This exercise finds the strain along [100] under uniaxial stress giving Ge2SiN4 (P2_1/m) a volume per atom of 11.79 Å³, within 0.01 Å³. All runs are PBEsol calculations in VASP. The choice of settings is limited to -2, -1, 0, +1 and +2 %.

At 0 %, the first calculation yields 11.70 Å³. The value so far is too low. Since stretching a crystal usually gives it more volume, the next run uses +2 %. It gives 11.80 Å³. The value is close enough to the target, so the search ends after two runs.